Goal: the biaxial strain in the (001) plane that brings the minimum direct gap of SiGe (zinc blende) to 1.762 eV, within 0.010 eV. Each run is a calculation with LDA in the unnamed code. Runs are possible only at the following settings: -1, -0.5, 0, +0.5 and +1 %.

I start at 0 %, which gives 1.714 eV.

Too low so far. Since a single run gives no direction, a second one follows at −0.5 %, with 1.755 eV. This lies within the tolerance of the target, so the search ends here.